Which of 13 crystals that contain hafnium has a formation energy of −1.1710 eV/atom, within 0.1000 eV/atom? The formation energy is calculated for one candidate at a time with LDA in VASP 6.6.1. Previous calculations have determined the volume per atom of each candidate. These values are collected in the table below.

```json
[
  {"candidate": "ZrHfNi2Sn2", "structure": "R3m", "volume per atom (Å³)": 18.02},
  {"candidate": "HfTeSe", "structure": "P3m1", "volume per atom (Å³)": 25.57},
  {"candidate": "Hf2Ge2SeS", "structure": "P4mm", "volume per atom (Å³)": 17.21},
  {"candidate": "HfTiNbWO8", "structure": "Pm", "volume per atom (Å³)": 11.19},
  {"candidate": "HfZnN2", "structure": "P3m1", "volume per atom (Å³)": 11.55},
  {"candidate": "HfTiV2O8", "structure": "Imm2", "volume per atom (Å³)": 10.26},
  {"candidate": "ZrHfGe2O6", "structure": "P4/mmm", "volume per atom (Å³)": 13.24},
  {"candidate": "ZrHf3O8", "structure": "P2/m", "volume per atom (Å³)": 12.19},
  {"candidate": "HfMoSi2", "structure": "Pmm2", "volume per atom (Å³)": 15.51},
  {"candidate": "HfWCN", "structure": "P31m", "volume per atom (Å³)": 10.83},
  {"candidate": "SrHfGa10Fe2", "structure": "Pmmm", "volume per atom (Å³)": 16.15},
  {"candidate": "HfSn2Pb3O9", "structure": "Cmmm", "volume per atom (Å³)": 13.33},
  {"candidate": "Sr2HfFeO6", "structure": "Fm-3m", "volume per atom (Å³)": 11.60}
]
```

Earlier results for crystals that contain hafnium show that those with a larger volume per atom mostly have a higher formation energy. The next candidate is chosen with this in mind.

1. The first crystal to be calculated is Sr2HfFeO6, and the result is −3.0983 eV/atom.
2. Since the value is too low, a candidate with a larger volume per atom is chosen next. This is ZrHfNi2Sn2, whose volume per atom is 18.02 Å³, and its result is −0.7569 eV/atom.
3. From the last two points, a straight line predicts a volume per atom of roughly 16.88 Å³. The nearest remaining crystal is Hf2Ge2SeS, with 17.21 Å³. It yields −1.1462 eV/atom.

This value matches −1.1710 eV/atom within the tolerance, so this crystal is the one that was looked for.